Among 12 crystals of three elements, we look for a minimum direct gap of 0.79 eV within 0.10 eV. Candidates are run one after another, with PBEsol0 in VASP 6.6.1. The structures were relaxed beforehand with PBE+D3(BJ).

We already have the mean atomic mass for each crystal, listed below.

```json
[
  {"candidate": "Al2TeSe", "structure": "R3m", "mean atomic mass (u)": 65},
  {"candidate": "ScTaCl8", "structure": "P2", "mean atomic mass (u)": 51},
  {"candidate": "BiSbSe3", "structure": "P2_1/m", "mean atomic mass (u)": 114},
  {"candidate": "TaGaCl8", "structure": "P2", "mean atomic mass (u)": 53},
  {"candidate": "HfSeS", "structure": "P-3m1", "mean atomic mass (u)": 97},
  {"candidate": "Mo2TeSe3", "structure": "P3m1", "mean atomic mass (u)": 93},
  {"candidate": "Al2PN", "structure": "R3m", "mean atomic mass (u)": 25},
  {"candidate": "ZnSnO2", "structure": "P4mm", "mean atomic mass (u)": 54},
  {"candidate": "CdSnO2", "structure": "P4mm", "mean atomic mass (u)": 66},
  {"candidate": "BiSbTe3", "structure": "P2_1/m", "mean atomic mass (u)": 143},
  {"candidate": "BiSb3Te6", "structure": "Pm", "mean atomic mass (u)": 134},
  {"candidate": "MoAsBr", "structure": "R3m", "mean atomic mass (u)": 84}
]
```

Among crystals of three elements, mean atomic mass and minimum direct gap mostly move in opposite directions: a higher mean atomic mass tends to mean a smaller minimum direct gap. This guides our choice. The search begins with TaGaCl8. The result is 4.69 eV. Above target. BiSb3Te6 has a higher mean atomic mass, 134 u, and gives 0.78 eV. This is the crystal we wanted. We stop here.